Goal: an ionisation energy of 6.619 eV, within 0.050 eV, among 12 sheets that contain hafnium. The ionisation energy comes from PBE+D3(BJ) calculations in GPAW, one candidate at a time.

Earlier calculations provide the mean nearest-neighbour distance for all candidates, listed here.

| candidate | form | mean nearest-neighbour distance (Å) |
|---|---|---|
| HfSn2Se6 | 2 layers | 2.700 |
| Hf2TiSnS8 | single layer | 2.496 |
| ZrHfTiS6 | 2 layers | 2.464 |
| Zr2HfS6 | single layer | 2.551 |
| HfNCl | 2 layers | 2.286 |
| ZrHfSe4 | 3 layers | 2.673 |
| HfSeS | 5 layers | 2.585 |
| ZrHf3Se8 | 2 layers | 2.672 |
| HfSn3S8 | single layer | 2.567 |
| ZrHfS4 | 2 layers | 2.545 |
| HfCdCl6 | single layer | 2.492 |
| ZrHf3Se3S5 | 2 layers | 2.575 |

Earlier results for sheets that contain hafnium show that those with a larger mean nearest-neighbour distance mostly have a lower ionisation energy. This guides the choice of the next candidate.

1. Starting with HfSn2Se6, the ionisation energy is 5.792 eV.
2. Since the value is too low, a smaller mean nearest-neighbour distance is needed. HfSn3S8 has 2.567 Å and gives 6.592 eV.

So this is the crystal that fits the target of 6.619 eV. The search ends after two runs.